CuPd (CsCl type): uniaxial stress as a function of strain along [110] under uniaxial stress

This entry seeks the strain along [110] under uniaxial stress at which CuPd (CsCl type) has a uniaxial stress of 1.7 GPa. A deviation of 0.1 GPa is accepted. The runs use MEAM in LAMMPS. Only the settings -2, -1, +1 and +2 % are available for runs.

Run one is at -1 %. It gives -0.5 GPa.

It is known that more stretching needs more tensile stress. The value reached so far is too low. The next run therefore uses +1 %. Its result is 0.7 GPa.

A straight line through the two latest points reaches the target at roughly +2.7 %. The setting +2 % comes closest. The run there gives 1.6 GPa.

The result matches the target of 1.7 GPa within the tolerance. The search stops after three runs.